Solution: choosing the pressure that gives YSc2Al3O9 (Cmmm) its wanted minimum direct gap

Sought is the pressure that brings the minimum direct gap of YSc2Al3O9 (Cmmm) to 1.966 eV, to within 0.007 eV, as calculated with LDA in VASP. The crystal structures were relaxed beforehand with another method, PBE. Runs can be done only at 0, 2, 4 and 6 GPa.

A first calculation at 0 GPa yields 1.915 eV. Result of the first run: too low, at an extreme setting. That leaves the settings on one side only. Next: 4 GPa, which gives 2.005 eV. From the last two runs, a linear estimate gives about 2.3 GPa. Of the settings available, 2 GPa is nearest: 1.961 eV. That result is close enough to the target of 1.966 eV, and the search stops after three runs.